**Biaxial strain in the (100) plane that gives AlTlSe2 (I4/mcm) the wanted band gap**

This run series determines the biaxial strain in the (100) plane at which the band gap of AlTlSe2 (I4/mcm) reaches 0.43 eV, within 0.01 eV. Each run is a PBE calculation in FLEUR. The structures used here come from a prior relaxation with PBEsol. Calculations are restricted to the settings 0, +0.75, +1.5 and +2.25 %.

Run one uses +1.5 %. It yields 0.51 eV. The result lies above the target. The direction of change is not yet known. The next run, at +0.75 %, gives 0.47 eV. A linear estimate from the last two runs puts the target near 0.00 %. The closest setting that can be used is 0 %. It gives 0.44 eV. This meets the tolerance. The workflow ends the search.